For Ga2In2Sb3As (Cm) we search for the biaxial strain in the (001) plane that gives a volume per atom of 30.346 Å³ within 0.030 Å³. Each run is a PET-OMat-S+D3(BJ) calculation in UPET 0.3.1. Runs are possible only at 0, +0.5, +1 and +1.5 %.

We start at +1 % and get 30.529 Å³. Our last value was too high, and since stretching a crystal usually gives it more volume, we know where to look next. The run at +0.5 % gives 30.364 Å³. This is close enough to the target of 30.346 Å³, and the search stops after two runs.